This search targets a maximum zone-centre phonon frequency without LO shift of 226.5 cm⁻¹, within 7.0 cm⁻¹, among 13 crystals that contain gold. Each candidate is calculated separately with PET-OMat-S in UPET. Earlier calculations give the mean nearest-neighbour distance of each candidate:

```
candidate   structure  mean nearest-neighbour distance (Å)
Ag2Au3Sn         C2/m                                 2.87
AuSn        NiAs type                                 2.86
Cu5AuSn6         C2/m                                 2.64
Al5Au4Sn3       P-42m                                 2.68
LiAuIr           Imma                                 2.69
In2AuSb2         C2/c                                 2.90
Co2AuBiO4        C2/m                                 2.03
InAuPdSb        F-43m                                 3.01
GaIn3Ag3Au       Amm2                                 2.93
AlInCu2Au2      P-6m2                                 2.63
Ag5Au4         I4/mmm                                 2.92
K3Au3Sb2         R-3m                                 3.07
MgZn2Au       Heusler                                 2.76
```

For crystals that contain gold, a lower maximum zone-centre phonon frequency without LO shift has mostly been found together with a larger mean nearest-neighbour distance, and the selection relies on this.

Starting with Ag2Au3Sn, we obtain a maximum zone-centre phonon frequency without LO shift of 143.0 cm⁻¹. The result falls short of the target. We turn to LiAuIr, whose mean nearest-neighbour distance is smaller at 2.69 Å, and obtain 268.8 cm⁻¹. Drawing a straight line through the last two results suggests a mean nearest-neighbour distance near 2.75 Å. The nearest remaining candidate is MgZn2Au (2.76 Å), giving 232.3 cm⁻¹. The search concludes with this crystal, which matches the target.